### Setting the density of AlGa2As2P (Cm) through the biaxial strain in the (001) plane

At which biaxial strain in the (001) plane does the density of AlGa2As2P (Cm) reach 4.293 g/cm³, within 0.010 g/cm³? We answer this with PBEsol calculations in VASP. Only the settings -2, -1, 0, +1 and +2 % can be used.

We start at 0 %. The result is 4.394 g/cm³.

The current result is too high. It is known that stretching a crystal usually lowers its density. This points to +2 %, which gives 4.288 g/cm³.

This lies within the tolerance. The search stops here, after two runs.